**The biaxial strain in the (001) plane needed for a chosen in-plane stress in ScNi (CsCl type)**

The question is at which biaxial strain in the (001) plane the in-plane stress of ScNi (CsCl type) reaches -2.9 GPa, within 0.6 GPa. We answer it with PBEsol calculations in VASP. Only -3, -1.5, +1.5 and +3 % are possible settings for a run here.

Run one, at +1.5 %: 2.6 GPa.

So far the result is too high. The physics helps here: more stretching needs more tensile stress. Following that, we run -1.5 % and obtain -3.1 GPa.

The result matches -2.9 GPa within the tolerance, which ends the search after two runs.

If we interpolate, the exact value -2.9 GPa falls at roughly -1.39 %.